### The band gap of Sr3ZrHfTiO9 (Amm2) as a function of pressure

Calculations with PBEsol in CP2K 2026.2 serve to find the pressure that brings the band gap of Sr3ZrHfTiO9 (Amm2) to 2.590 eV, to within 0.007 eV. Structural relaxation preceded these calculations and used LDA. Calculations are available only at 0, 5, 10 and 20 GPa, so the answer must be chosen from these settings.

The search begins at 10 GPa with a value of 2.673 eV. With the value above the target and no slope available from one run, a second run is made at 20 GPa, giving 2.730 eV.

A linear estimate from the last two results puts the target at about -4.6 GPa, so the run is made at 0 GPa, the closest setting available, and gives 2.592 eV. The target of 2.590 eV is thereby reached within the tolerance, after three runs in total.